Out of 10 crystals of space group Cm, which has a minimum direct gap of 0.56 eV, within 0.07 eV? I computed candidates one after another with r2SCAN in VASP 6.6.1.

Each candidate's mean nearest-neighbour distance, from earlier calculations:

```
candidate    mean nearest-neighbour distance (Å)
Si2Sn2SO7                                   1.73
AlB5P2N4                                    1.52
Mg4TeSeS2                                   2.51
GaGe2SbTe5                                  2.72
MgZn3Cd2O6                                  2.01
Al3Ga4P3N4                                  2.02
Cu2HgSiTe3S                                 2.42
Al2Ga2InSb5                                 2.68
Ta2Nb4Se15                                  2.52
Al2Ga2InN5                                  1.92
```

Going by past results for crystals of space group Cm, those with a larger mean nearest-neighbour distance mostly show a smaller minimum direct gap, and the candidate is chosen accordingly.

1. Si2Sn2SO7 goes first and gives a minimum direct gap of 1.55 eV.
2. Since the value is too high, the next candidate is Cu2HgSiTe3S, whose mean nearest-neighbour distance is larger (2.42 Å). Result: 0.37 eV.
3. Fell short. Next, Al3Ga4P3N4, whose mean nearest-neighbour distance is smaller at 2.02 Å, gives 0.76 eV.

The search stops here with no candidate found. Both the data so far and the guiding rule point to a mean nearest-neighbour distance between 2.02 Å and 2.42 Å. No untried crystal has one in that range. The closest after three runs was the value for Cu2HgSiTe3S, 0.37 eV.